### Search over biaxial strain in the (0001) plane for a chosen minimum direct gap of WMoTe2Se2 (P3m1)

Target: a minimum direct gap of 0.94 eV for WMoTe2Se2 (P3m1), within 0.02 eV. Calculations with PW91 in GPAW 26.7.0 search over biaxial strain in the (0001) plane. Structures were relaxed beforehand with rev-vdW-DF2. Available settings for runs: -2, -1, 0, +1 and +2 %, and none in between.

At 0 %, the result is 1.11 eV.

This is above the target. To find the direction, a second run follows at +1 %, giving 1.02 eV.

A straight line through the last two runs reaches the target at about +1.9 %. The nearest available setting, +2 %, gives 0.94 eV.

This is within tolerance of the target, 0.94 eV, and the search ends after three runs.